## Searching crystals of space group R32 for a given minimum direct gap

We seek, among 8 crystals of space group R32, one with a minimum direct gap of 2.838 eV (tolerance 0.080 eV). Candidates are calculated one by one with r2SCAN in the unnamed code. The following table lists the formation energy for each candidate, taken from earlier calculations.

```
candidate  formation energy (eV/atom)
BaHfAl2O6                      -3.138
BaTiAl2O6                      -2.939
La2ZrPbO6                      -2.868
BaZrAl2O6                      -3.154
SrZrAl2O6                      -3.292
ZrAl2PbO6                      -2.790
CaZrAl2O6                      -3.355
Sc2ZrPbO6                      -3.072
```

Earlier results for crystals of space group R32 show that those with a higher formation energy mostly have a smaller minimum direct gap. This guides the choice.

1. Starting with CaZrAl2O6, the calculated minimum direct gap is 4.266 eV.
2. Too high. We therefore take Sc2ZrPbO6, whose formation energy is higher (-3.072 eV/atom), and obtain 2.830 eV.

We have found the crystal matching 2.838 eV, after two runs.